Target: an in-plane stress of 1.954 GPa for PtS (P4_2/mmc), within 0.400 GPa. The setting varied is biaxial strain in the (100) plane, and the in-plane stress is calculated with GFN1-xTB using tblite. Runs are available only at -3, -1.5, +1.5 and +3 %.

Starting at +3 % yields 3.551 GPa. At this stage the value is too high. Given that more stretching needs more tensile stress, +1.5 % is the setting to try. It returns 2.007 GPa. That meets the target: at +1.5 %, the result is 2.007 GPa, after two runs in total.